At what biaxial strain in the (0001) plane does the mean nearest-neighbour distance of GeSn3Se6S2 (P-3m1) come to 2.6742 Å? A result within 0.0020 Å is accepted, and each run is made with PBE+D3(BJ) in VASP 6.6.1. Only a limited set of settings is available for the calculations, namely -1.6, -0.8, 0, +0.8 and +1.6 %.

A starting value of 2.6569 Å is obtained at 0 %. It is known that stretching a crystal usually moves its atoms apart. With the current value too low, the setting is therefore moved to +0.8 %, and 2.6655 Å is obtained. From a linear estimate based on the last two results, the target should be reached near +1.61 %. The run is therefore made at +1.6 %, the closest setting available, and 2.6741 Å is obtained. The required value, 2.6742 Å, is reproduced within the tolerance, and the search is concluded.